Calculations with LDA, performed in VASP, are used to determine the biaxial strain in the (100) plane at which Al3Ga4As7 (Cm) attains a minimum direct gap of 0.57 eV, within 0.03 eV. The setting can take only the values -2.4, -1.2, 0, +1.2 and +2.4 %, and no others are available for calculation.

At 0 %, the first run yields 1.05 eV. Since the value is too high and its dependence on the setting is not yet known, a further run is made at +2.4 %. It gives 0.59 eV. This satisfies the tolerance. In total the search comprised two runs.